Which of 10 crystals of two elements has a density of 6.43 g/cm³, within a tolerance of 0.10 g/cm³? To answer this, the density of individual candidates is calculated in turn with PBEsol in the unnamed plane-wave code.

Each candidate is listed below together with its mean atomic mass, which is already known.

```
candidate    structure  mean atomic mass (u)
V3Sn             Pm-3n                  67.9
CoCu3             R-3m                  62.4
VMo3             Fm-3m                  84.7
GePb       zinc blende                 139.9
LuAu2      cubic Laves                 189.6
ZrO              P-62m                  53.6
NbAl3           I4/mmm                  43.5
Rh2B              Pnnm                  72.2
AlCu2           P4/nmm                  51.4
Fe4N              R-3m                  47.5
```

Earlier results for crystals of two elements show that those with a higher mean atomic mass mostly also have a higher density. This tendency guides the choice of candidates here.

For VMo3, the first crystal considered, the density comes out as 9.57 g/cm³. To lower the result, a candidate with a lower mean atomic mass is selected, namely NbAl3 (43.5 u). It yields 4.61 g/cm³. A straight line through the last two results places the target at a mean atomic mass of about 58.6 u. Of the remaining candidates, CoCu3 comes nearest, with 62.4 u, and it gives 9.35 g/cm³. A linear estimate from the last two results puts the target near a mean atomic mass of 50.8 u. The closest remaining candidate is AlCu2 (51.4 u), which yields 6.48 g/cm³. This crystal is therefore the one that was sought, and the search ends after four runs.